Identifying a crystal with a required formation energy among crystals of three elements

The aim of this search is to identify, among 9 crystals of three elements, one whose formation energy equals -1.98 eV/atom to within 0.10 eV/atom. Each candidate was calculated individually with VASP 6.6.1 at the PBE+U level. Known values of mean atomic mass for the candidates are collected in the table below.

```
candidate	structure	mean atomic mass (u)
FeSb2F12	I-42d	35.16
Fe2PbO3	P2_1/m	61.15
Cs2Mn6O7	P4_2/mnm	47.16
Gd2Ga2Co15	R-3m	70.42
Sr3Ni2O5	Cm	46.02
FeAgF3	Pnma	44.14
Sr2Ni2O5	Pbam	41.40
FeAl2O4	I4_1/amd	24.83
Eu4BC4	Pbam	74.08
```

For crystals of three elements, earlier calculations indicate that the formation energy is mostly higher where the mean atomic mass is higher. This relation informed the order in which candidates were examined.

The first calculation, for Cs2Mn6O7, yields a formation energy of -1.82 eV/atom. Being above the target, this result points to a lower mean atomic mass. FeAgF3, with 44.14 u, was therefore calculated next and gives -2.03 eV/atom. This crystal meets the requirement, and no further candidates were examined.